# Required biaxial strain in the (010) plane for a given strain normal to the plane of Cu3Ag3Sn2 (Amm2)

Goal: find the biaxial strain in the (010) plane that brings the strain normal to the plane of Cu3Ag3Sn2 (Amm2) to -2.18 % within 0.30 %, using PET-OMat-S calculations in UPET. Only the following settings can be run: -2, -1, +1 and +2 %.

Starting point: -2 %, with a result of 3.20 %.

The value so far is too high. Since a crystal that is stretched in a plane usually gets thinner across it, I moved to -1 %, which gave 1.49 %.

From the last two runs, a linear estimate points to about +1.1 %, so I chose +1 % as the nearest available setting. It gives -1.15 %.

The straight line through the last two results meets the target at about +1.8 %. At +2 %, the closest setting, the result is -2.15 %.

This is close enough to the target of -2.18 %, and the search ends after four runs.